To find which of 13 crystals of four elements has a Debye temperature of 129.09 K within 20.00 K, calculations with PET-OMAD-S in UPET 0.3.1 were carried out candidate by candidate. For each candidate, the mean nearest-neighbour distance is known from previous calculations and is shown in the table below.

```
candidate,structure,mean nearest-neighbour distance (Å)
CsPbBrCl2,P4/mmm,3.0663
AlGa3In2Sb6,P31m,2.6763
Hf5TaCN5,P3m1,2.2333
Al3In3AsP5,Cm,2.4202
GaIn4SbAs4,R3m,2.6023
MgZn2TeSe2,P3m1,2.4852
YScAl2N4,P2/m,2.1402
AlGaIn4As6,Cm,2.5166
YAl2GaN4,C2/m,2.0514
Al2Ag2Se3S,C2,2.3741
AlGa4P4N,R3m,2.2229
TaNb3V2C6,C2/m,2.1253
ZrTiNi2Sn2,P-4m2,2.5793
```

For crystals of four elements, earlier results indicate that the Debye temperature is mostly lower where the mean nearest-neighbour distance is larger. This was taken into account when the candidates were chosen. First, AlGaIn4As6 was calculated, yielding a Debye temperature of 255.85 K. A crystal with a larger mean nearest-neighbour distance was needed after this high value, and AlGa3In2Sb6, at 2.6763 Å, was calculated, giving 216.74 K. A straight line through the last two results indicates a mean nearest-neighbour distance near 3.0342 Å. Among those left, CsPbBrCl2 (3.0663 Å) is nearest and gave 128.99 K. This crystal was therefore identified as the one sought, after three runs.